The aim is to find, among 9 crystals of space group I4/mmm, a crystal whose minimum direct gap is 2.20 eV to within 0.05 eV. Candidates are calculated one after another using TASK in VASP. The geometries were not optimised in these runs but taken from relaxations performed with r2SCAN.

The table below gives the known mean atomic mass for every candidate.

```
candidate  mean atomic mass (u)
BaMg2As2                  67.16
BaMg2P2                   49.58
SrCaSb                    83.15
Sr2TiO4                   41.01
Ba2SnO4                   65.34
Ti3Bi4O12                 61.66
Mg4Bi2O                   75.88
Ca4Bi2O                   84.90
BaMg2Sb2                  85.89
```

The selection is guided by a trend seen in earlier results for crystals of space group I4/mmm: those with a higher mean atomic mass tend to have a smaller minimum direct gap.

The first candidate is Mg4Bi2O, with a minimum direct gap of 2.08 eV.

The last value being too low, BaMg2As2 follows, with a lower mean atomic mass of 67.16 u. It returns 2.18 eV.

This crystal therefore meets the requirement, and the search concludes after two runs.